**Matching a wanted band gap within crystals of three elements: a computational search**

This search covers 10 crystals of three elements and targets a band gap of 1.26 eV within 0.20 eV. The band gap is calculated for each candidate in turn, with AM05 in Quantum ESPRESSO. All structures had been relaxed with PBEsol before these calculations.

The mean atomic mass is already known for each candidate and is listed below.

```
candidate	mean atomic mass (u)
GaAuS2 (I-42d)	82.7
SnPbO3 (P4mm)	74.8
NbO2F (P4/mmm)	36.0
AlHO2 (Pnma)	15.0
TaO2F (P4/mmm)	58.0
K2PdC2 (P-3m1)	41.7
Y3AlO6 (R3)	39.0
TiSiO4 (P2_1)	23.3
CoNiRu2 (P2/m)	79.9
FePd2Pt (Pmmm)	115.9
```

In earlier results for crystals of three elements, candidates with a higher mean atomic mass were mostly those with a smaller band gap. This informs which one we try next.

The first candidate is AlHO2, with a band gap of 5.94 eV.

The result is above the target. Next is GaAuS2, with a higher mean atomic mass of 82.7 u, giving 0.00 eV.

The last two results point, on a straight line, to a mean atomic mass of about 68.3 u. The nearest remaining crystal is SnPbO3, with 74.8 u, giving 1.16 eV.

The search ends here, since this crystal is the one that matches 1.26 eV.